Goal: find the pressure at which the minimum direct gap of CO2 (P3_221) reaches 6.538 eV, within 0.010 eV. We run PBEsol calculations in GPAW. We can run the calculations only at 0, 2.5, 5, 7.5 and 10 GPa.

Starting point 2.5 GPa. Result: 6.462 eV. That is too low, and one run does not show which way to go. A second run at 0 GPa gives 6.406 eV. A straight line through the last two runs reaches the target at about 5.9 GPa. The nearest available setting is 5 GPa, and it gives 6.516 eV. Still short of the target after a step in the right direction. A run further on, at 10 GPa, gives 6.621 eV. The runs at 5 GPa and 10 GPa enclose the target. At 7.5 GPa, between the two, we obtain 6.569 eV. Between the neighbouring settings 5 GPa and 7.5 GPa, the result passes 6.538 eV, but neither run lands within the tolerance. The closest setting is 5 GPa with 6.516 eV. A linear estimate places the target at roughly 6.0 GPa.